Biaxial strain in the (001) plane as a control on the band gap of GeTe (rock salt)

We want the band gap of GeTe (rock salt) at 0.20 eV, within 0.02 eV. Calculations with PBEsol in VASP tell us which biaxial strain in the (001) plane achieves this. We treat the settings as a discrete list: -3, 0, +1.5 and +3 %. A run at any value outside this list is not possible.

The first run, at +3 %, gives 0.31 eV. Our first choice is the setting at one end of the range, and the result is too high. Only one side is left to search. We continue with +1.5 %, which gives 0.26 eV.

A linear estimate from the last two runs points to about -0.3 %. We run at 0 %, the closest setting we have, and get 0.19 eV. We are now within the tolerance, so no further run is needed. The search takes three runs in total.